Calculations with VASP 6.6.1 at the PBE level were used to find the thickness of a film with (001) faces for which the band gap of LiH (rock salt) lies within 0.007 eV of 2.253 eV. I could run the calculations only at the following settings: 4, 10.1, 16.1 and 22.1 Å.

I began at 16.1 Å, which gave 2.373 eV. The value was too high. Since one run alone does not indicate the direction, a second run followed at 10.1 Å, giving 2.340 eV.

The change was in the right direction but too small. A run at 4 Å gave 2.257 eV. This is within the tolerance, so the search ended there after three runs.